This section searches 9 crystals of space group Fmm2 for a minimum direct gap of 3.565 eV, with a tolerance of 0.100 eV. The minimum direct gap is calculated for each candidate in turn, with HSE06@PBE in GPAW. The crystal structures had been relaxed with r2SCAN before these calculations. The mean atomic mass of each candidate is already known and is listed below:

```
candidate    mean atomic mass (u)
Lu3GeN3O2                      75
ZrSi3O8                        25
Si3GeO8                        24
Y3GeN3O2                       46
Si3SnO8                        28
HfSi3O8                        33
Si3CO8                         19
La3GeN3O2                      63
Mg2Zn2Te3Se                    80
```

In earlier results for crystals of space group Fmm2, mean atomic mass and minimum direct gap have mostly moved in opposite directions, a higher mean atomic mass going with a smaller minimum direct gap. This helps decide which candidate to try.

1. For the first candidate, Y3GeN3O2, the result is 3.749 eV.
2. The result is above the target. The next candidate, La3GeN3O2, has a higher mean atomic mass of 63 u and gives 3.627 eV.

This crystal is the one that was looked for, so the search ends after two runs.